### How the biaxial strain in the (001) plane is chosen to give AlB2N3 (P-4m2) a wanted mean nearest-neighbour distance

A value of the biaxial strain in the (001) plane is looked for at which the mean nearest-neighbour distance of AlB2N3 (P-4m2) lies within 0.0006 Å of 1.6732 Å. The calculations are done in UPET with PET-OMAD-S. The choice of settings is limited, since a run can be set up only at 0, +0.5, +1 and +1.5 %.

A value of 1.6688 Å is found in the first run, which is made at +1 %.

The result obtained so far is too low. This can be corrected by using the fact that stretching a crystal usually moves its atoms apart. On that basis +1.5 % is chosen, giving 1.6729 Å. This is within the tolerance, so the search is complete.